The question: which of 14 crystals of space group Cmc2_1 that contain oxygen has a density of 7.59 g/cm³, within 0.20 g/cm³? The density is calculated with SevenNet-l3i5 in SevenNet, one candidate at a time.

The table gives the known mean atomic mass of each candidate:

| candidate | mean atomic mass (u) |
|---|---|
| LaAsO4 | 46.3 |
| NbAlO4 | 30.6 |
| BaSrSnO4 | 58.2 |
| LuTaO4 | 70.0 |
| MgTiSnO5 | 33.9 |
| Na2SiO3 | 20.3 |
| Li2SiO3 | 15.0 |
| ZnGeO2 | 42.5 |
| Ti2N2O | 27.9 |
| Bi2SiO5 | 65.8 |
| NaCuO2 | 29.6 |
| Si2P2O | 26.8 |
| LaSbO4 | 54.1 |
| Al4CO4 | 20.4 |

We know something from earlier results. In crystals of space group Cmc2_1 that contain oxygen, the density is mostly higher when the mean atomic mass is higher. The search uses this.

The first candidate is Ti2N2O. Its density comes out as 2.77 g/cm³. The result is too low. LuTaO4 has a higher mean atomic mass, namely 70.0 u. It comes out at 8.67 g/cm³. Drawing a straight line through the last two results gives about 62.3 u for the mean atomic mass. Of those left, Bi2SiO5 (65.8 u) is nearest: 7.55 g/cm³. This crystal is the one sought. The search took three runs.